The task is to find which of 14 crystals that contain tin has a mean nearest-neighbour distance of 2.4712 Å, within 0.0200 Å. The mean nearest-neighbour distance is calculated for one candidate at a time, with LDA in CP2K.

For every candidate, the mean atomic mass is already known. It is given in the table below.

\begin{tabular}{lrr}
\hline
candidate & structure & mean atomic mass (u) \\
\hline
MgCdSn2P4 & I-4 & 62 \\
Co2Sn3Pb & Fmm2 & 114 \\
In2AgSn2 & I4/mmm & 115 \\
Sn2TeS3 & R-3m & 77 \\
Zn2Sn2SbP3 & C2 & 73 \\
Si3GeSnC3 & P3m1 & 39 \\
GeSnSb4Te8 & Cm & 121 \\
Si7Sn5 & P3m1 & 66 \\
SnPb3TeSe2S & Pmmm & 132 \\
SnSe2 & Fdd2 & 92 \\
ZnSnSbP & Cc & 84 \\
Sn2Pb6TeSe7 & Pm & 135 \\
Ge2Sn & C2/m & 88 \\
RbSnAs & P6\_3mc & 93 \\
\hline
\end{tabular}

Within crystals that contain tin, the mean nearest-neighbour distance is mostly larger where the mean atomic mass is higher. This rule from earlier results directs the search.

1. The first run is for SnPb3TeSe2S. It gives 2.9520 Å.
2. The result is too high. So the search turns to a lower mean atomic mass. The choice is Ge2Sn, at 88 u. Its result is 2.4796 Å.

This value is close enough to the target. No further crystal is checked.